## Selection from crystals that contain tin by formation energy

Which of 13 crystals that contain tin has a formation energy of -1.37 eV/atom within 0.08 eV/atom? To answer this, the formation energy was calculated candidate by candidate using PBEsol in Quantum ESPRESSO. The candidates and their mean nearest-neighbour distances, as obtained in earlier calculations, are as follows.

| candidate | structure | mean nearest-neighbour distance (Å) |
|---|---|---|
| SrTiSnPbO6 | Pmmm | 2.13 |
| Li2WSnO6 | P4/m | 2.01 |
| MgSnCS | R3m | 2.21 |
| La10Sn6ICl | P-31m | 3.22 |
| ZrSnTe4 | P-4m2 | 2.93 |
| HfSnO4 | Pnc2 | 2.03 |
| WSnO5 | C2 | 1.90 |
| TiSnPb2O6 | P4/mmm | 2.13 |
| Li8SnO6 | R-3 | 1.92 |
| TiSnO4 | I-4m2 | 1.98 |
| LiMgAuSn | F-43m | 2.86 |
| SnPbTeSe | R3m | 3.05 |
| SnSb2O6 | P-31m | 2.07 |

For crystals that contain tin, earlier results indicate that the formation energy tends to be higher when the mean nearest-neighbour distance is larger. This was used to select the next candidate.

The first candidate is Li2WSnO6, with a formation energy of -1.96 eV/atom. This is below the target, so a crystal with a larger mean nearest-neighbour distance was chosen next: MgSnCS, whose mean nearest-neighbour distance is 2.21 Å. It gives 0.36 eV/atom. Linear estimate: a mean nearest-neighbour distance of about 2.06 Å. Nearest remaining candidate: SnSb2O6, with 2.07 Å. Result: -1.39 eV/atom. This crystal meets the criterion, and the search stops here.